Determination of the biaxial strain in the (0001) plane that yields a prescribed volume per atom in GaAlN2 (P3m1)

Calculations with PBEsol in the unnamed plane-wave code are used to find the biaxial strain in the (0001) plane for which GaAlN2 (P3m1) attains a volume per atom of 11.4 Å³, to within 0.1 Å³. The settings considered here are restricted to -3, -1.5, 0, +1.5 and +3 %.

Starting at 0 %, the calculation gives 10.9 Å³. It is known that stretching a crystal usually gives it more volume. With the current value too low, the calculation was therefore repeated at +1.5 %, which yielded 11.2 Å³.

A linear estimate from the last two runs places the target near +2.5 %. The closest setting available is +3 %, and it yields 11.4 Å³. This lies within the tolerance, and the search was concluded after three runs.